**On the strain along [11-20] under uniaxial stress required for a chosen volume per atom in MnFe2Co (R-3m)**

At which strain along [11-20] under uniaxial stress does the volume per atom of MnFe2Co (R-3m) come to 11.149 Å³, within 0.004 Å³? This question is addressed by MACE-MPA-0 calculations performed with MACE. Runs are available exclusively at -2, -1, 0, +1 and +2 %, and no intermediate settings were examined.

At 0 %, the first run returns 11.158 Å³. The present value is too high. Because stretching a crystal usually gives it more volume, the appropriate next setting is -2 %, and this yields 11.104 Å³.

The results at -2 % and 0 % bracket the target. A run at -1 %, lying between the two, returns 11.137 Å³. The target of 11.149 Å³ is bracketed by the neighbouring settings -1 % and 0 %, but both results lie outside the tolerance. The best available setting is 0 %, which gives 11.158 Å³, and a straight-line interpolation puts the target at approximately -0.4 %.

A chronological summary of all runs discussed above is provided in the table that follows.

| strain (%) | volume per atom (Å³) |
|---|---|
| 0 | 11.158 |
| -2 | 11.104 |
| -1 | 11.137 |